Search among 15 crystals of space group Cmmm for a density of 3.145 g/cm³, within 0.200 g/cm³. Each candidate is calculated separately with PET-OMat-S, using UPET. The following table lists the mean atomic mass of the candidates, which is known beforehand.

| candidate | mean atomic mass (u) |
|---|---|
| WMo2O9 | 43.31 |
| Mg2NiH4 | 15.90 |
| Zr3VN4 | 47.58 |
| Mg2TiB6 | 17.93 |
| Ti3CN2 | 30.60 |
| GaMo3 | 89.39 |
| HfTiSe4 | 90.37 |
| Al2In2SbAs2P | 73.27 |
| CdCo4PbB4 | 59.86 |
| Nb2Cr3WN6 | 50.81 |
| YScInN3 | 48.45 |
| CoAg | 83.40 |
| TiNbS4 | 44.84 |
| NbFeO4 | 35.46 |
| CaGe2 | 61.78 |

Among crystals of space group Cmmm, a higher mean atomic mass has mostly gone with a higher density in earlier results. The search uses this as a guide.

For YScInN3, the first candidate, the calculated density is 6.094 g/cm³. Since the value exceeds the target, we move to a lower mean atomic mass and take Mg2TiB6, whose mean atomic mass is 17.93 u. The result is 3.251 g/cm³. This crystal meets the target 3.145 g/cm³ within the tolerance, so it is the one sought. The search ends after two runs.